The question for MnI2 (single layer) is this: at which strain along a shortest lattice vector under uniaxial stress does its band gap come to 1.09 eV, within 0.01 eV? Calculations with PBE in FLEUR MaX-R8.1 will tell us. The geometries entering these calculations come from a prior relaxation with PBEsol. We should keep in mind that runs are possible only at -2, -1, 0, +1 and +2 %.

Starting at 0 %, we obtain 1.21 eV. We are above the target and need a second point to see which way to go. At -2 % the calculation gives 1.09 eV. Since this is within the tolerance of the target, the search ends at this point.